## Screening crystals that contain phosphorus by density

We want to find, among 8 crystals that contain phosphorus, one with a density of 3.10 g/cm³ give or take 0.06 g/cm³. Each candidate is calculated in turn using VASP with r2SCAN.

The table below lists the mean atomic mass of each candidate, which is already known.

<table>
<tr><th>candidate</th><th>structure</th><th>mean atomic mass (u)</th></tr>
<tr><td>Cd3BiAs2P</td><td>P-6m2</td><td>103.86</td></tr>
<tr><td>ScAlP2</td><td>P4/mmm</td><td>33.47</td></tr>
<tr><td>CsSnP</td><td>P6_3mc</td><td>94.20</td></tr>
<tr><td>In3AsP2</td><td>P3m1</td><td>80.22</td></tr>
<tr><td>Ag3P</td><td>R-3m</td><td>88.65</td></tr>
<tr><td>CdSiP2</td><td>I-42d</td><td>50.61</td></tr>
<tr><td>Ca3Ag3AsP2</td><td>P-62m</td><td>64.52</td></tr>
<tr><td>Al3GaSb3P</td><td>R3m</td><td>68.37</td></tr>
</table>

In earlier results for crystals that contain phosphorus, the density was mostly higher where the mean atomic mass was higher. We use that to pick the next candidate.

To begin, we calculate CdSiP2 and obtain 3.96 g/cm³. That is too high, so we move to a crystal with a lower mean atomic mass: ScAlP2, at 33.47 u. It gives 3.13 g/cm³. This crystal meets the target within the tolerance. The search took two runs in total.